## Finding a target formation energy among crystals of space group P-6m2 that contain selenium

Which of 10 crystals of space group P-6m2 that contain selenium has a formation energy of -0.535 eV/atom, within 0.020 eV/atom? We calculate the formation energy with vdW-DF-C09 in SIESTA, one candidate at a time.

Earlier calculations give the mean nearest-neighbour distance of each candidate:

```json
[
  {"candidate": "AlGaIn2Se6", "mean nearest-neighbour distance (Å)": 2.58},
  {"candidate": "In2SeS", "mean nearest-neighbour distance (Å)": 2.61},
  {"candidate": "CdSnTeSe", "mean nearest-neighbour distance (Å)": 2.78},
  {"candidate": "VWTe2Se2", "mean nearest-neighbour distance (Å)": 2.62},
  {"candidate": "TaNbW2Se8", "mean nearest-neighbour distance (Å)": 2.58},
  {"candidate": "WMoTe2Se2", "mean nearest-neighbour distance (Å)": 2.64},
  {"candidate": "HfWTe2Se2", "mean nearest-neighbour distance (Å)": 2.73},
  {"candidate": "CdGeTeSe", "mean nearest-neighbour distance (Å)": 2.73},
  {"candidate": "CdPbTeSe", "mean nearest-neighbour distance (Å)": 2.80},
  {"candidate": "TiWTe2Se2", "mean nearest-neighbour distance (Å)": 2.66}
]
```

Earlier results on crystals of space group P-6m2 that contain selenium point to a trend: where the mean nearest-neighbour distance is larger, the formation energy is mostly higher. This trend guides the choice.

1. We begin the search with HfWTe2Se2 and obtain -0.497 eV/atom.
2. Since the value lies above the target, we move to a smaller mean nearest-neighbour distance and take TiWTe2Se2, at 2.66 Å. It yields -0.521 eV/atom.

That value matches the target, -0.535 eV/atom, and the search ends after two runs.